### Searching among crystals that contain gallium for a target minimum direct gap

Using PBEsol in VASP, we compute the minimum direct gap of 12 crystals that contain gallium one by one until a candidate reaches 3.45 eV within 0.10 eV.

Earlier calculations provide the mean nearest-neighbour distance of each candidate, listed in the following table.

```
candidate    structure  mean nearest-neighbour distance (Å)
LiGaS2           I-42d                                2.312
Sc2Ga3InN6       P-3m1                                2.171
Ga3InN4         Pmn2_1                                1.962
GaSb3N4           P3m1                                2.079
Sc3Al3Ga2N8         Pm                                1.934
YSc2Ga2N5         Immm                                2.173
Ga3SbAs2            C2                                2.483
GaAlSb2             Pm                                2.653
Ga2PbO4             Cc                                1.905
YAl2GaN4          Pmm2                                2.045
Ga2InP3         P6_3mc                                2.385
Ga4SbAs2P        I-42m                                2.421
```

The choice of candidates follows a trend seen in earlier results for crystals that contain gallium. In these, a larger mean nearest-neighbour distance usually comes with a smaller minimum direct gap. For Sc2Ga3InN6, the first candidate, the calculation gives 1.68 eV. The value falls short of the target. We therefore choose Sc3Al3Ga2N8, whose mean nearest-neighbour distance is smaller at 1.934 Å, and obtain 2.81 eV. A smaller mean nearest-neighbour distance should raise the result, so we calculate Ga2PbO4, with 1.905 Å, and find 3.47 eV. The value matches the target of 3.45 eV within the tolerance, so this crystal ends the search after three runs.